### Sr2PtS2O2 (Imm2): adjusting the strain along [001] under uniaxial stress to set the uniaxial stress

The task is to find the strain along [001] under uniaxial stress that gives Sr2PtS2O2 (Imm2) a uniaxial stress of 0.92 GPa within 0.10 GPa. Each run is a MACE-MPA-0 calculation in MACE 0.3.16. Runs are restricted to the following settings: -1, -0.5, +0.5 and +1 %.

The first run is at -1 % and gives -1.16 GPa. So far the value is too low. The next setting follows from the fact that more stretching needs more tensile stress, which points to +0.5 %. Its result is 0.47 GPa. The straight line through the two most recent points crosses the target at about +0.91 %. Running at +1 %, the nearest option, gives 0.87 GPa. That meets the target of 0.92 GPa: at +1 % the value is 0.87 GPa, after three runs in total.

All runs mentioned so far are collected below in the order they were run.

| strain (%) | uniaxial stress (GPa) |
|---|---|
| -1 | -1.16 |
| 0.5 | 0.47 |
| 1 | 0.87 |